Runs with PBE in VASP 6.6.1 are used to find the biaxial strain in the (001) plane at which ZrHf2TiN4 (Pmm2) has a density of 10.4 g/cm³, to within 0.1 g/cm³. Calculations are available only at the following settings: -2, -1, 0, +1 and +2 %.

A first calculation at 0 % gives 10.1 g/cm³. As the result to date is too low, and because stretching a crystal usually lowers its density, the search moves to −1 %. This gives 10.2 g/cm³. A linear estimate based on the last two runs gives about −3.0 %. Taking the nearest available setting, −2 %, the result is 10.4 g/cm³. That is close enough to 10.4 g/cm³, and no further runs are made. In total three runs were needed.